For GaBN2 (P3m1), the aim is to locate the biaxial strain in the (0001) plane at which the volume per atom equals 9.13 Å³ within 0.03 Å³. The runs below were done with SCAN in GPAW. Calculations for this entry are available only at -2, -1, 0, +1 and +2 %.

A first calculation at -1 % returns 8.67 Å³. So far the result is too low. It is known that stretching a crystal usually gives it more volume, so +1 % is the natural next step, and it gives 8.96 Å³. Taking a straight line through the previous two runs, the target falls at about +2.2 %, and the closest setting that can be used, +2 %, produces 9.11 Å³. This meets the target of 9.13 Å³ within the tolerance, and the search is complete.